We seek the biaxial strain in the (0001) plane at which CaLiAlF6 (P-31c) attains a mean nearest-neighbour distance of 1.916 Å to within 0.001 Å, determining it through PBE calculations in VASP. Only the settings -1, 0, +1 and +2 % are accessible to the calculations, which restricts the comparison to these points.

The search begins at 0 %, where the result is 1.907 Å. The result so far was too low, and since stretching a crystal usually moves its atoms apart, the next run used +1 %, which gave 1.912 Å. The last two results, joined by a straight line, point to a setting of about +1.8 %. The nearest one, +2 %, gives 1.917 Å. This value is within the tolerance of the target, so no further runs were needed, and the search was complete after three runs.